The question here is at which biaxial strain in the (110) plane the density of AlPt3 (Cu3Au type) reaches 17.446 g/cm³, within 0.030 g/cm³. I answered it with r2SCAN calculations in GPAW. Only a fixed set of settings could be run, namely -1.6, -0.8, 0, +0.8 and +1.6 %.

My first calculation was made at 0 % and gave 17.165 g/cm³.

It is known that stretching a crystal usually lowers its density. Because the current value was too low, this pointed to -1.6 % as the next setting, and the run there gave 17.439 g/cm³.

With this value inside the tolerance, I ended the search, having made two runs.